Screening crystals of three elements by shear modulus

Among 11 crystals of three elements, the aim is one with a shear modulus of 62.4 GPa, within 5.0 GPa. Candidates are calculated one after another with PET-OMat-S in UPET 0.3.1.

The volume per atom for each candidate, from earlier calculations:

| candidate | structure | volume per atom (Å³) |
|---|---|---|
| Ti6BC3 | Amm2 | 10.911 |
| Zn2SnS3 | P-3m1 | 19.195 |
| Ca2ZnPt | Amm2 | 24.760 |
| NiCu2Ag | Pmm2 | 13.072 |
| Nb3AlCu2 | P4/mmm | 15.725 |
| Al4AgAu | Cccm | 17.783 |
| Ti5CN4 | C2/m | 9.735 |
| Ga2PbH2 | P-3m1 | 16.270 |
| InNi2Bi | Pmn2_1 | 17.749 |
| MgSnN2 | P3m1 | 14.456 |
| ScZrN2 | Pmmn | 11.812 |

Earlier results for crystals of three elements point to a rule that holds for most of them: a larger volume per atom goes with a lower shear modulus. The candidates were picked on that basis.

For InNi2Bi, the first candidate, the result is 28.5 GPa. That is too low, so the next candidate has a smaller volume per atom: Nb3AlCu2, at 15.725 Å³. It gives 51.8 GPa. The last two results give a linear estimate of about 14.804 Å³ for the volume per atom. Among the remaining candidates, MgSnN2 is nearest at 14.456 Å³. It gives 59.4 GPa. This crystal is the one being sought, so the search ends after three runs.